This search goes through 8 crystals of three elements, calculating one density of states near the Fermi level at a time with rev-vdW-DF2 in VASP 6.6.1, until one comes within 0.030 states/eV per atom of 0.561 states/eV per atom. The crystal structures were relaxed beforehand with rVV10, a different method from the one used for these calculations.

Here are the candidates with their mean atomic mass, which is known in advance.

| candidate | mean atomic mass (u) |
|---|---|
| MoPBr (P-6m2) | 68.94 |
| MoSn2Se6 (C2/m) | 89.69 |
| BSbN2 (P-6m2) | 40.15 |
| MoBrN (P-6m2) | 63.29 |
| Hf3Te5Se (R3) | 139.16 |
| Sc2GeTe4 (R3m) | 96.13 |
| TiMoTe4 (P-6m2) | 109.04 |
| PtSnSe4 (P-3m1) | 104.95 |

Among crystals of three elements, earlier results suggest that the density of states near the Fermi level is mostly lower when the mean atomic mass is higher. The search makes use of this trend. We begin with MoPBr. Its density of states near the Fermi level comes out as 1.095 states/eV per atom. Too high. The next choice is PtSnSe4, with a higher mean atomic mass of 104.95 u, and it yields 0.187 states/eV per atom. The linear estimate from the last two results is a mean atomic mass of about 90.12 u. The closest remaining candidate is MoSn2Se6, with 89.69 u, and it yields 0.564 states/eV per atom. That is close enough to 0.561 states/eV per atom, and the search among the crystals is complete.